Which of 10 crystals with the zinc-blende structure has a lattice parameter a of 6.107 Å, within 0.060 Å? The lattice parameter a is calculated for one candidate at a time with vdW-DF-cx in VASP 6.6.1. Below, each candidate appears with its known mean atomic mass.

```
candidate,mean atomic mass (u)
HgSe,139.8
SnSb,120.2
HfN,96.2
CdSe,95.7
GaP,50.3
GaAs,72.3
WN,98.9
GaSb,95.7
HfC,95.3
GaN,41.9
```

Earlier results for crystals with the zinc-blende structure show that those with a higher mean atomic mass mostly also have a larger lattice parameter a. This guides the choice of candidates. The first candidate is GaAs, with a lattice parameter a of 5.680 Å. Too low. Moving to a higher mean atomic mass, the next choice is CdSe (95.7 u), which yields 6.115 Å. That is close enough to 6.107 Å, so the search stops after two runs.